Solution: a crystal among crystals of space group R3m with a set longitudinal speed of sound

We search 16 crystals of space group R3m for a longitudinal speed of sound of 5.70 km/s, allowing 0.10 km/s. The candidates are calculated one after another with MACE-MPA-0, using MACE.

From earlier calculations we know the mean nearest-neighbour distance of each candidate. These values are collected below.

| candidate | mean nearest-neighbour distance (Å) |
|---|---|
| YTlSeS | 2.910 |
| MnCrTe2 | 2.739 |
| SrZrO2 | 2.164 |
| Hf2V2N3 | 2.125 |
| Zr4NiPt3Ge4 | 2.614 |
| Ga2In3AsN4 | 2.139 |
| TlAuP2 | 2.475 |
| SrHfO2 | 2.140 |
| Ga2CS | 2.068 |
| AlInCdO4 | 2.017 |
| Li2Ta3MnO8 | 2.032 |
| Y2Sc2AlN5 | 2.275 |
| SrTiO2 | 2.055 |
| AlAgSeS | 2.342 |
| Zr2Hf2N3 | 2.270 |
| Al2In5As5P2 | 2.562 |

Earlier results for crystals of space group R3m show that those with a larger mean nearest-neighbour distance mostly have a lower longitudinal speed of sound. This guides the choice.

First, Ga2CS is calculated. The result is 5.21 km/s. The value falls short of the target, which points to a crystal with a smaller mean nearest-neighbour distance. AlInCdO4 has 2.017 Å, and its calculation gives 5.80 km/s. This crystal meets the target of 5.70 km/s within the tolerance, so it is the one we wanted.